# Matching a required band gap among crystals of space group I-4m2

The search is for a crystal among 12 crystals of space group I-4m2 whose band gap is 0.73 eV, within 0.05 eV. Candidates are calculated one at a time with PBE in FLEUR. The geometries come from an earlier relaxation with PBEsol. The following table gives the known mean atomic mass of every candidate.

```
candidate   mean atomic mass (u)
AlB2PN2                     17.9
B3AsN2                      22.6
Ga2InSb3                   103.3
Zn2HgTe2Se                 110.9
Al3As2N                     40.8
TaMnC                       82.6
Al2GaAsP2                   43.4
Ga2InN3                     49.4
CaCoNiAs2                   61.5
Au2PdPbO4                   96.4
Ga2InP3                     57.9
TiCu2Ag                     70.7
```

Earlier results for crystals of space group I-4m2 show that those with a higher mean atomic mass mostly have a smaller band gap. This relation guides the choice among the candidates.

For Al3As2N, the first candidate, the calculated band gap is 0.28 eV. Since the value is too low, AlB2PN2 is chosen next for its lower mean atomic mass of 17.9 u. It yields 0.96 eV. The last two results, joined by a straight line, point to a mean atomic mass of about 25.6 u. The next candidate is B3AsN2, whose mean atomic mass of 22.6 u comes closest, and it gives 0.75 eV. The value matches 0.73 eV within the tolerance, so this is the crystal sought.